In this exercise we look for the pressure at which BaSe (rock salt) has a density of 5.09 g/cm³, within 0.01 g/cm³. The calculations are done with PBEsol in Quantum ESPRESSO 7.5. The setting cannot be varied freely here, because results can be obtained at 0, 0.5, 1 and 2 GPa and at no other values.

The first run, at 2 GPa, gives 5.33 g/cm³. So far the value is too high. Since pressure raises the density, the next setting should lie on the side that corrects this, and we therefore try 0.5 GPa, which gives 5.16 g/cm³. Drawing a straight line through the last two results, we expect the target near −0.12 GPa. We therefore run at 0 GPa, the closest setting available, and obtain 5.09 g/cm³. The result is within the tolerance of the target, so we stop here, having made three runs.